The aim was a density of 5.182 g/cm³ for Mg4ZnCdO6 (P-3m1), within 0.005 g/cm³, by varying the strain along [11-20] under uniaxial stress. Calculations used PBEsol in VASP 6.6.1. Only -2, -1, 0, +1 and +2 % are available as settings for the runs.

At +1 %, the result is 5.102 g/cm³. It is known that stretching a crystal usually lowers its density. The result so far was too low, so the next setting was −1 %. This gave 5.154 g/cm³. A straight line through the last two runs points to about −2.1 %. The run at −2 %, the nearest setting, gives 5.180 g/cm³. This lies within the tolerance, which ends the search after three runs.